The biaxial strain in the (0001) plane at which the band gap of HfSeS (P3m1) reaches 0.573 eV within 0.020 eV is sought. It is determined by MS2 calculations with GPAW. All structures had been relaxed with PBE+D3(BJ) before the values were calculated. The settings available for runs are limited to -1, 0, +1 and +2 %.

The calculation at 0 % yields 0.730 eV.

This is too high, and the direction is not yet known, so a second run is made at -1 %. It gives 0.565 eV.

With this, 0.573 eV is matched within the tolerance after two runs, and the search is closed.